We search 10 crystals of space group F-43m for a maximum zone-centre phonon frequency without LO shift of 113.5 cm⁻¹ within 10.0 cm⁻¹, computing one candidate at a time with PBEsol in VASP. The following table shows, for each candidate, the volume per atom that earlier calculations report.

| candidate | volume per atom (Å³) |
|---|---|
| Li2AgGe | 14.8 |
| MgSc4ZnO8 | 11.8 |
| AlNiRuW | 13.2 |
| Cu4AuSn | 13.9 |
| ZnCd2Ge | 19.4 |
| Li2CuGe | 12.7 |
| Li2AuGe | 14.5 |
| TiTaRuW | 15.3 |
| MgZrGaRu | 16.6 |
| Zn2AuGe | 16.4 |

For crystals of space group F-43m, previous calculations show that volume per atom and maximum zone-centre phonon frequency without LO shift mostly move in opposite directions. A larger volume per atom thus points to a lower maximum zone-centre phonon frequency without LO shift, and we choose accordingly.

The search begins with AlNiRuW. The calculation yields a maximum zone-centre phonon frequency without LO shift of 354.6 cm⁻¹. The result lies above the target. You move to a larger volume per atom and pick MgZrGaRu (16.6 Å³), which yields 282.6 cm⁻¹. Since the value exceeds the target, ZnCd2Ge comes next, with a larger volume per atom of 19.4 Å³. It gives 111.2 cm⁻¹. That matches the target of 113.5 cm⁻¹, and the search ends after three runs.